### A set maximum zone-centre phonon frequency without LO shift sought among crystals of three elements

Calculations with PET-OMat-S+D3(BJ) in UPET were run on 11 crystals of three elements, one at a time, to find one whose maximum zone-centre phonon frequency without LO shift reached 378.5 cm⁻¹ within 10.0 cm⁻¹.

Values of bulk modulus from earlier calculations, one per candidate:

<table>
<tr><th>candidate</th><th>structure</th><th>bulk modulus (GPa)</th></tr>
<tr><td>GaInSe2</td><td>P-3m1</td><td>30</td></tr>
<tr><td>SnPbBr6</td><td>R3</td><td>12</td></tr>
<tr><td>Na3LiGe4</td><td>Pnma</td><td>25</td></tr>
<tr><td>Hf2Se3S</td><td>P3m1</td><td>40</td></tr>
<tr><td>W2TeSe3</td><td>Pmc2_1</td><td>52</td></tr>
<tr><td>In4Te3S3</td><td>Cm</td><td>28</td></tr>
<tr><td>CsZnAs</td><td>P-6m2</td><td>32</td></tr>
<tr><td>YSc4N5</td><td>C2/m</td><td>192</td></tr>
<tr><td>In3Se2S</td><td>Cm</td><td>28</td></tr>
<tr><td>AuSi2P3</td><td>Imm2</td><td>102</td></tr>
<tr><td>Ga5As4P</td><td>Cm</td><td>68</td></tr>
</table>

The next candidate was chosen using earlier results for crystals of three elements, in which a higher bulk modulus mostly came with a higher maximum zone-centre phonon frequency without LO shift. The search began with AuSi2P3. Result: 529.1 cm⁻¹. Above target, so the search went to Hf2Se3S, whose bulk modulus of 40 GPa is lower. Result: 303.2 cm⁻¹. From a straight line through the last two points, the target lay at a bulk modulus of about 61 GPa. Ga5As4P, at 68 GPa, was the closest match left, and it gave 351.1 cm⁻¹. Stopped the search after three runs. The results and the search rule placed the bulk modulus of the wanted crystal between 68 GPa and 102 GPa. No remaining candidate had a bulk modulus in that range. The closest was Ga5As4P, with 351.1 cm⁻¹.